I searched 12 crystals that contain gallium for one with a formation energy of -3.25 eV/atom, allowing 0.09 eV/atom either way. The formation energy of each candidate came from a separate LDA calculation in VASP.

We already have the mean nearest-neighbour distance of each candidate from previous calculations. They are:

| candidate | structure | mean nearest-neighbour distance (Å) |
|---|---|---|
| Ga3InN4 | P-43m | 1.97 |
| LuAl2GaO6 | R3 | 1.91 |
| GaAlAs2 | R-3m | 2.62 |
| YScGa2N4 | P4mm | 2.02 |
| LiGa2Au | Heusler | 2.70 |
| Ga3Sb2As | I-4m2 | 2.54 |
| NbGaPb2O6 | Amm2 | 2.03 |
| GaIn2P3 | Imm2 | 2.40 |
| LuYGaN3 | P3m1 | 2.26 |
| YGaN2 | P3m1 | 2.00 |
| GaInBiAs | P3m1 | 2.55 |
| Ga2InBSb4 | P3m1 | 2.51 |

A helpful pattern from earlier work on crystals that contain gallium is that those with a larger mean nearest-neighbour distance mostly have a higher formation energy. We can use that to decide which candidate to try. For the first run I took GaAlAs2, and the result is -0.14 eV/atom. That is too high, so the next candidate should have a smaller mean nearest-neighbour distance: LuAl2GaO6, with a mean nearest-neighbour distance of 1.91 Å. It gives -3.21 eV/atom. This crystal is the answer, since its result is within the tolerance of the target.